Here, 11 crystals of two elements are candidates, and the task is to find one whose effective electron mass is 0.58 mₑ, within 0.03 mₑ. Effective electron mass is calculated for each in turn with LAK in VASP 6.6.1. Structures used here come from an earlier relaxation with PBE. Values of the band gap from earlier calculations are collected below for all candidates.

```
candidate  structure  band gap (eV)
Al2O3           R-3c            7.1
MgO           P6_3mc            4.3
ZrO2        P4_2/nmc            4.7
MgSe          P6_3mc            3.6
SiO2        P6_3/mmc            5.5
MnO2          P4_2nm            1.1
SiO2              C2            6.2
Sn3N4           P31c            0.8
SnO2          rutile            1.7
Ge3N4           P31c            2.8
TeSe5             C2            1.0
```

For crystals of two elements, earlier results indicate that the effective electron mass is mostly larger where the band gap is larger, which informs the choice of candidate.

Sn3N4 is the first candidate. Its effective electron mass is 0.13 mₑ.

MgSe follows, as its band gap of 3.6 eV is larger and the last result was too low. The result is 0.23 mₑ.

Since the result is too low, SiO2 (C2) is chosen for its larger band gap (6.2 eV). It gives 0.57 mₑ.

The search is complete, since this crystal's result is within the tolerance.